The task is to find the biaxial strain in the (001) plane that brings the volume per atom of LaAu (Cmcm) to 27.501 Å³, within 0.020 Å³, using r2SCAN in the unnamed code. Before guessing, remember that the setting can only be -1, -0.5, 0, +0.5 and +1 %, because those are the runs we are able to do.

Starting with +1 %, the result is 27.942 Å³. With the value too high, and given that stretching a crystal usually gives it more volume, the next setting to try is 0 %. It gives 27.724 Å³.

Drawing a straight line through these two points, the target falls at roughly −1.02 %. We go to −1 %, the closest setting we can use, and get 27.495 Å³. That is within the tolerance, so we stop.